Using VASP 6.6.1 with LDA, I looked for the biaxial strain in the (0001) plane at which the volume per atom of TiSi2C3 (P3m1) came to 10.90 Å³, allowing a deviation of 0.02 Å³. The set of settings open to calculation was -2.25, -1.5, -0.75 and 0 %, and nothing else.

I started at 0 %, which gave 11.01 Å³. The result so far was too high, and stretching a crystal usually gives it more volume. That pointed to -0.75 % as the next setting, which gave 10.89 Å³. That matched the target of 10.90 Å³ within the tolerance, so I stopped. Interpolating between the runs, exactly 10.90 Å³ would have been reached at about -0.688 %.